The task is to find the biaxial strain in the (0001) plane that brings the band gap of BP (P6_3/mmc) to 0.853 eV, within 0.006 eV. Each run is a calculation with r2SCAN in Quantum ESPRESSO. Before these calculations, all structures had been relaxed with r2SCAN+rVV10. Only the settings -1.5, -0.75, 0, +0.75 and +1.5 % are available for the calculations.

We begin at +1.5 %. The result is 0.941 eV. The first setting lies at the end of the range. Its value is too high. So the search continues on the one side that is left, with 0 %. This gives 0.893 eV. From the last two points, a straight line predicts the target at roughly −1.25 %. We choose −1.5 %, which is closest. The result is 0.838 eV. A straight line through the last two runs reaches the target at about −1.09 %. The nearest available setting is −0.75 %. It gives 0.866 eV. The settings −1.5 % and −0.75 % are neighbours. The target 0.853 eV lies between their results. Neither result is within the tolerance, however. The closer of the two is −0.75 %, with 0.866 eV. A straight line between the two results reaches the target at about −1.10 %.

All runs from this exercise are collected in the following table. The order is the order of calculation.

| strain (%) | band gap (eV) |
|---|---|
| 1.5 | 0.941 |
| 0 | 0.893 |
| −1.5 | 0.838 |
| −0.75 | 0.866 |